## Finding the share of Cl replaced by I that gives Ag5PS4Cl2 (Amm2) a chosen volume per atom

This part searches for a value of the share of Cl replaced by I that brings the volume per atom of Ag5PS4Cl2 (Amm2) to 24.76 Å³. Results within 0.20 Å³ count as a match. The method is MACE-MPA-0, and the program is MACE. The calculations can only be done at 0, 25, 50, 75 and 100 %.

The first calculation is at 100 %. The result is 25.72 Å³. A value above the target at the end of the range leaves only one direction open. The run with 50 % comes next and gives 23.97 Å³.

A linear estimate from the last two runs puts the target near 73 %. The closest setting I can use is 75 %. The result there is 24.74 Å³. This result is within the tolerance of the target. The search ends here.